This memo records a search for the strain along a shortest lattice vector under uniaxial stress at which C (single layer) has a maximum zone-centre phonon frequency without LO shift of 1632.72 cm⁻¹, within 7.00 cm⁻¹, using PBE in SIESTA. Calculations can be carried out for -3, -1.5, 0, +1.5 and +3 % only, and at no other setting.

Starting at 0 %, the calculation gives 1587.53 cm⁻¹.

This is below the target. One run does not show which direction to go, so a second run is made at +3 %. It gives 1538.31 cm⁻¹.

Drawing a straight line through the last two points puts the target near -2.8 %. The run at -3 %, the closest available setting, gives 1681.08 cm⁻¹.

A straight line through the last two runs reaches the target at about -1.0 %. The nearest available setting is -1.5 %, which gives 1636.57 cm⁻¹.

This is within tolerance of the target, and the search ends.

The runs are summarized below in the sequence in which they were carried out.

| strain (%) | max. phonon at Γ, no LO shift (cm⁻¹) |
|---|---|
| 0 | 1587.53 |
| 3 | 1538.31 |
| -3 | 1681.08 |
| -1.5 | 1636.57 |